## Finding the share of Sb replaced by As that gives Li3Sb (I4/mmm) a target band gap

Goal: a band gap of 0.72 eV (tolerance 0.01 eV) for Li3Sb (I4/mmm), by adjusting the share of Sb replaced by As. Method: PBEsol in the unnamed code. In this setup, runs are possible only at 0, 33.3, 66.7 and 100 %.

At 33.3 %, the first result was 0.76 eV.

With the value too high and only one run done, I chose 100 % as a probe. It gave 1.16 eV.

The last step went the wrong way, so I ran 0 %, on the other side. It gave 0.70 eV.

I found no setting that gives 0.72 eV within the tolerance. The settings 0 % and 33.3 % are adjacent, and their results lie on either side of the target without reaching it. Of the two, 0 % comes closest with 0.70 eV. Interpolating linearly, the target would be reached at about 11 %.